On the biaxial strain in the (010) plane needed for a given minimum direct gap in SiGe3O8 (P2/m)

To find the biaxial strain in the (010) plane that brings the minimum direct gap of SiGe3O8 (P2/m) to 1.961 eV within 0.010 eV, runs with PBEsol in GPAW 26.7.0 are made at several settings. Runs could be performed at 0, +0.8, +1.6 and +2.4 % and at no other settings.

Starting at 0 %, the value obtained is 2.073 eV. With the first run placed at the extreme end of the range and its result too high, the search could only move in one direction. +0.8 % was therefore tried next, giving 1.987 eV. Continuing in the same direction to +1.6 % gives 1.913 eV, since the last step did not go far enough. In the end, none of the available settings is suitable. The target of 1.961 eV sits between the results of +0.8 % and +1.6 %, neither of which is close enough. The best available is +0.8 %, at 1.987 eV, while linear interpolation points to about +1.08 %.